**Choosing the strain along [1-100] under uniaxial stress at which KScO2 (R-3m) attains a required maximum zone-centre phonon frequency without LO shift**

We want the strain along [1-100] under uniaxial stress at which KScO2 (R-3m) has a maximum zone-centre phonon frequency without LO shift of 518.90 cm⁻¹, within 1.00 cm⁻¹. To find it, runs are made with PET-MAD-S 1.6 in UPET. Runs are possible at -3, -1.5, 0, +1.5 and +3 % and at no other settings.

The first run, at 0 %, gives 516.96 cm⁻¹. The result falls short of the target, but it does not tell us which way to go. A second run at +3 % gives 507.80 cm⁻¹. Going in that direction made matters worse. A run at −1.5 %, on the other side, gives 522.41 cm⁻¹. Since −1.5 % and 0 % are adjacent settings whose results lie on opposite sides of 518.90 cm⁻¹, and neither is close enough, no setting satisfies the tolerance. The best available is 0 %, which gives 516.96 cm⁻¹. Linear interpolation suggests the target would lie at about −0.5 %.

Below, the runs just described are listed in the order in which they took place.

```json
[
  {"strain (%)": 0, "max. phonon at Γ, no LO shift (cm⁻¹)": 516.96},
  {"strain (%)": 3, "max. phonon at Γ, no LO shift (cm⁻¹)": 507.80},
  {"strain (%)": -1.5, "max. phonon at Γ, no LO shift (cm⁻¹)": 522.41}
]
```